We have 12 point defects in crystals that contain aluminium. We want one with a substitution energy of 11.31 eV, give or take 0.20 eV. Each candidate is calculated separately with r2SCAN+D3(BJ)-ATM in the unnamed code. Here is a table of the change in volume per atom for all candidates. The values come from earlier calculations.

<table>
<tr><th>candidate</th><th>crystal structure</th><th>defect</th><th>change in volume (%)</th></tr>
<tr><td>AlCu2BS4</td><td>I-4</td><td>Sn-doped, cell of 32 atoms</td><td>2.93</td></tr>
<tr><td>Ga3AlAs4</td><td>P-4m2</td><td>Ge-doped, +1% biaxial strain in the (001) plane, cell of 32 atoms</td><td>0.35</td></tr>
<tr><td>MgAl2O4</td><td>Cmcm</td><td>As-doped, cell of 70 atoms</td><td>4.19</td></tr>
<tr><td>TiAl3</td><td>Cu3Au type</td><td>Nb-doped, cell of 32 atoms</td><td>0.22</td></tr>
<tr><td>Al2InAsP2</td><td>P3m1</td><td>Si-doped, cell of 54 atoms</td><td>0.00</td></tr>
<tr><td>AlAgO2</td><td>Pna2_1</td><td>P-doped, cell of 32 atoms</td><td>3.52</td></tr>
<tr><td>Al2GaInAsP3</td><td>Cm</td><td>Cd-doped, cell of 48 atoms</td><td>0.78</td></tr>
<tr><td>Al6InSb7</td><td>R3m</td><td>Ga-doped, cell of 56 atoms</td><td>-0.73</td></tr>
<tr><td>YAl3In2N6</td><td>P3m1</td><td>O-doped, cell of 48 atoms</td><td>-0.38</td></tr>
<tr><td>AlAs</td><td>zinc blende</td><td>Bi-doped, cell of 54 atoms</td><td>1.28</td></tr>
<tr><td>Al4SbAsP2</td><td>R3m</td><td>Te-doped, cell of 32 atoms</td><td>-0.50</td></tr>
<tr><td>LiZrAlPd</td><td>F-43m</td><td>Mg-doped, cell of 32 atoms</td><td>1.27</td></tr>
</table>

For point defects in crystals that contain aluminium, a larger change in volume per atom mostly goes with a higher substitution energy. Earlier results show this. It helps us pick the next candidate.

Our first choice is O-doped YAl3In2N6. For it we obtain -2.44 eV.

This result is too low. So we pick a crystal with a larger change in volume per atom. We choose As-doped MgAl2O4, whose change in volume per atom is 4.19 %. It gives 11.25 eV.

So this crystal matches the target of 11.31 eV. We can stop the search now.